**Adjusting share of Hf replaced by Ge to reach a target formation energy in Hf3N2O3 (Cmcm)**

This search looks for the share of Hf replaced by Ge that brings the formation energy of Hf3N2O3 (Cmcm) to -3.050 eV/atom within 0.100 eV/atom. All runs use r2SCAN+rVV10 in the unnamed code. Runs are possible only at the following settings: 0, 33.3, 50, 83.3 and 100 %.

The search begins at 100 %, which gives -0.968 eV/atom. Starting from an end setting gave a result that is too high. The search therefore proceeds in the one direction left open, to 50 %, where the result is -1.874 eV/atom. That step went the right way but not far enough, so the next run is at 33.3 %. It gives -2.242 eV/atom. Next comes 0 %, further along the same direction, because the last step was too small. The result is -3.002 eV/atom. With this result inside the tolerance, no further runs are needed.